This memo reports a search among 11 films with (10-10) faces that contain selenium for one with an ionisation energy of 4.766 eV, to within 0.050 eV. Candidates are calculated one after another with HSE06@PBE using GPAW 26.7.0. Structures used here had been relaxed beforehand with r2SCAN.

The table below lists the band gap of each candidate, taken from earlier calculations.

```
candidate,crystal structure,film,band gap (eV)
Cd2SeS(10-10),P6_3mc,7.3 Å,1.88
CdPbSeS(10-10),P6_3mc,7.1 Å,2.30
CdPbSe2(10-10),P6_3mc,3.7 Å,1.88
Cd3TeSe2(10-10),P6_3mc,3.8 Å,2.23
HgSe(10-10),P3_121,6.2 Å,1.71
Mg3Se2S(10-10),P-3m1,9.8 Å,1.62
Pb6Te5Se(10-10),P-3m1,3.9 Å,0.91
MgCd5SeS5(10-10),P31m,18.6 Å,2.51
ZnSe(10-10),wurtzite,14.0 Å,2.60
ZnPbSeS(10-10),P6_3mc,6.8 Å,2.73
CdSe(10-10),wurtzite,3.7 Å,2.53
```

For films with (10-10) faces that contain selenium, earlier results link a larger band gap to a higher ionisation energy in most cases. The choice of candidates follows that trend. A first calculation for Mg3Se2S(10-10) returns 4.982 eV. Too high. Moving to a smaller band gap, the next candidate is Pb6Te5Se(10-10) (0.91 eV), which gives 4.792 eV. Target of 4.766 eV met. This crystal is the one the search was after.